### Finding the biaxial strain in the (0001) plane that gives BAs (P6_3/mmc) a chosen in-plane stress

We want the in-plane stress of BAs (P6_3/mmc) at 2.1 GPa, within 0.4 GPa. Calculations with rev-vdW-DF2 in VASP tell us which biaxial strain in the (0001) plane achieves this. The answer has to come from a fixed set of settings, because runs are possible only at -1, -0.5, +0.5 and +1 %.

At −1 %, our first run yields −4.6 GPa. So far the result is too low. We know that more stretching needs more tensile stress. This points us to −0.5 %, and the run there gives −2.2 GPa. The last two runs, joined by a straight line, put the target at about +0.40 %. We take +0.5 % as the nearest setting and find 2.1 GPa. That value lies close enough to the target, 2.1 GPa, and we stop after three runs.